Calculations with PET-OMat-S+D3(BJ) in UPET 0.3.1 are used to search 12 crystals of space group P6_3mc. The target is a maximum zone-centre phonon frequency without LO shift of 850.18 cm⁻¹, with a tolerance of 20.00 cm⁻¹. One candidate is calculated at a time.

Below, the candidates appear with their known mean atomic mass.

| candidate | mean atomic mass (u) |
|---|---|
| MoSeS | 69.0 |
| NbGaC2 | 46.7 |
| In2SeS | 85.2 |
| GeSeS | 61.2 |
| GeSiC2 | 31.2 |
| VGaC2 | 36.2 |
| TaInC2 | 79.9 |
| GaInSe2 | 85.6 |
| TiSiC2 | 25.0 |
| NaFeN | 30.9 |
| Ga2SeS | 62.6 |
| MgZnSe2 | 61.9 |

Among crystals of space group P6_3mc, a higher mean atomic mass mostly goes with a lower maximum zone-centre phonon frequency without LO shift. We use this to guide the search. We begin with GaInSe2. The result is 260.67 cm⁻¹. The result lies below the target. We therefore turn to a crystal with a lower mean atomic mass: VGaC2, at 36.2 u. Its value is 855.28 cm⁻¹. With this result the target is met. The search ends here.